At which biaxial strain in the (111) plane does the mean nearest-neighbour distance of Cs2AgSbCl6 (Fm-3m) come to 2.8521 Å, within 0.0007 Å? Calculations with WC in SIESTA answer this. Runs are available only at the following settings: 0, +1.2, +2.4 and +3.6 %.

A first run at 0 % yields 2.8445 Å.

So far the result is too low. It is known that stretching a crystal usually moves its atoms apart, which points the search toward +2.4 %. That run gives 2.8516 Å.

That falls within the tolerance, which completes the search in two runs.